# Finding a crystal with a required Young's modulus among crystals that contain gallium

Our question is which of 9 crystals that contain gallium has a Young's modulus equal to 75.6 GPa, within a tolerance of 5.0 GPa. We answer it by calculating one candidate at a time, with PET-OMAD-S in UPET 0.3.1.

We start from earlier calculations, which provide the mean nearest-neighbour distance of each candidate. The following table summarizes them.

```
candidate      structure  mean nearest-neighbour distance (Å)
AlGa2In2N5          C222                               1.9900
AlGaSbP            I-4m2                               2.4605
ZnGa4As4S            R3m                               2.4053
GaInCu2Se4           I-4                               2.4201
GaBN2                R3m                               1.6490
GaRh           CsCl type                               2.5875
Ga4Sb3As           P-43m                               2.5511
Al2GaIn2As3P2         Pm                               2.4425
BaSrAlGa3           P3m1                               2.8524
```

For crystals that contain gallium, earlier results suggest a simple rule: where the mean nearest-neighbour distance is larger, the Young's modulus is mostly lower. We let this rule guide the search.

1. Our starting candidate is AlGaSbP, whose Young's modulus is found to be 85.1 GPa.
2. This is too high, so we next choose a crystal with a larger mean nearest-neighbour distance: Ga4Sb3As, whose mean nearest-neighbour distance is 2.5511 Å. It gives 74.7 GPa.

With this result we have found the crystal we were looking for, and no further candidates need to be examined.